This section identifies which of 15 crystals that contain indium reaches a volume per atom of 21.63 Å³ to within 0.50 Å³. Each candidate is calculated in turn with MACE-MPA-0 in MACE 0.3.16.

The mean atomic mass, known beforehand for all candidates, is given in the table below.

| candidate | structure | mean atomic mass (u) |
|---|---|---|
| Ga2InAs3 | R3 | 79.84 |
| InFeCo4NiSb | R-3m | 73.36 |
| InGe2SbTe5 | Cm | 113.32 |
| LiIn | R-3m | 60.88 |
| ScAlInN3 | Imm2 | 38.13 |
| AlIn4AsP4 | Imm2 | 68.51 |
| YSc2In2N5 | Immm | 47.85 |
| In3BN4 | P-43m | 51.41 |
| GaIn2N3 | I-4m2 | 56.90 |
| Ga3InAs2P2 | Cm | 66.97 |
| YGaIn2O6 | R3 | 48.43 |
| LiInGe | half-Heusler | 64.80 |
| YIn2BiO6 | P-3m1 | 62.35 |
| InCu | WC type | 89.18 |
| In3ClO4 | P4/mmm | 55.49 |

Earlier results for crystals that contain indium link a higher mean atomic mass to a larger volume per atom in most cases, and the candidates are chosen accordingly. We start with InGe2SbTe5, which gives 32.63 Å³. Since the result exceeds the target, the next candidate has a lower mean atomic mass. This is Ga2InAs3 (79.84 u), which gives 25.82 Å³. The linear estimate from the last two results places the target near a mean atomic mass of 59.24 u. The closest remaining candidate is LiIn, at 60.88 u, which yields 21.72 Å³. With a result matching 21.63 Å³, this crystal is the one sought, identified after three runs.